## Matching a required mean nearest-neighbour distance within crystals that contain nickel

Target: mean nearest-neighbour distance of 2.30 Å (tolerance 0.03 Å). Candidates: 12 crystals that contain nickel. Method: PBE, VASP, one candidate per run.

Each candidate is listed with its known mean atomic mass.

```
candidate,structure,mean atomic mass (u)
CaNi2O4,I4_1/a,31.64
NiCu3Ru2,P-3m1,75.25
Al5Ni,Cmmm,32.27
Fe2Ni3Pt2,I4/mmm,96.85
Nb2NiSe6,P4_2/mnm,79.81
NiPtRu2Si3Ge,Pm,76.60
FeNiB2,Pmn2_1,34.04
Ti2NiPt3Si2,Pm,99.48
Co2NiSi6,I4/mmm,38.34
Li3Ni3CuO8,R-3m,25.90
Ni2WSb,Heusler,105.75
MgNiSe2,Cm,60.23
```

Earlier results for crystals that contain nickel show that those with a higher mean atomic mass mostly have a larger mean nearest-neighbour distance. This guides the choice of candidates.

The first candidate is Nb2NiSe6. Its mean nearest-neighbour distance is 2.45 Å.

Since the value is above the target, MgNiSe2 is chosen for its lower mean atomic mass (60.23 u). Result: 2.41 Å.

Too high. Next candidate with a lower mean atomic mass: FeNiB2 (34.04 u), result 1.97 Å.

The result falls short of the target. The next choice, Co2NiSi6, has a higher mean atomic mass of 38.34 u and gives 2.31 Å.

With 2.31 Å, Co2NiSi6 meets the target of 2.30 Å after four runs.